**Screening of crystals of four elements by band gap**

Which of 9 crystals of four elements has a band gap of 0.98 eV, within 0.10 eV? The band gap is calculated for one candidate at a time, with PBEsol in VASP. Listed below, for each candidate, is the mean nearest-neighbour distance as obtained in earlier calculations.

| candidate | mean nearest-neighbour distance (Å) |
|---|---|
| LiMgPtSn (F-43m) | 2.778 |
| AlGa3AsP3 (P3m1) | 2.372 |
| La8Se3S3N4 (Pm) | 2.570 |
| In3Ag2Au3Pd4 (P-3m1) | 2.750 |
| KLaZr2O6 (Amm2) | 2.180 |
| Y2SnPbO6 (R32) | 2.103 |
| TaSi5SnC5 (P3m1) | 1.954 |
| SrAg3AuSb2 (R3m) | 2.855 |
| Cs2GaAgF6 (Fm-3m) | 2.212 |

A trend known from earlier results for crystals of four elements was used: a larger mean nearest-neighbour distance mostly goes with a smaller band gap.

In3Ag2Au3Pd4 is calculated first. A band gap of 0.00 eV is obtained. The last value lies below the target. Moving to a smaller mean nearest-neighbour distance, La8Se3S3N4 (2.570 Å) is calculated, and 0.93 eV is obtained. The target of 0.98 eV is matched within the tolerance by this crystal, and the search was closed after two runs.